Among 12 crystals of the CsCl type, I searched for one with a volume per atom of 14.02 Å³, to within 0.70 Å³, calculating candidates one by one with rVV10 in Quantum ESPRESSO 7.5. I already have the mean atomic mass for all candidates, as follows.

\begin{tabular}{lr}
\hline
candidate & mean atomic mass (u) \\
\hline
ZrCu & 77.39 \\
AlRu & 64.03 \\
ZnAg & 86.62 \\
ScRu & 73.01 \\
ZnCu & 64.46 \\
PbSe & 143.09 \\
LaMg & 81.61 \\
AlRh & 64.95 \\
ZrAg & 99.55 \\
AlPt & 111.03 \\
ZnAu & 131.18 \\
LaIn & 126.86 \\
\hline
\end{tabular}

Earlier results for crystals of the CsCl type show that those with a higher mean atomic mass mostly have a larger volume per atom. I use this to guide the choice. My first calculation is for ZnAu. The result is 16.54 Å³. That is too high, so I take a crystal with a lower mean atomic mass: LaIn, with 126.86 u. It gives 31.23 Å³. With LaIn the value went the wrong way, contrary to the rule of thumb. The mean atomic mass alone does not decide it, and I go on. To bring the value down I go to a lower mean atomic mass: ZnCu at 64.46 u gives 13.21 Å³. Drawing a straight line through the two most recent results, the target corresponds to a mean atomic mass of roughly 67.26 u. Of the candidates left, AlRh (64.95 u) is nearest, and its result is 13.81 Å³. The result is close enough to 14.02 Å³, which makes this the crystal I was after.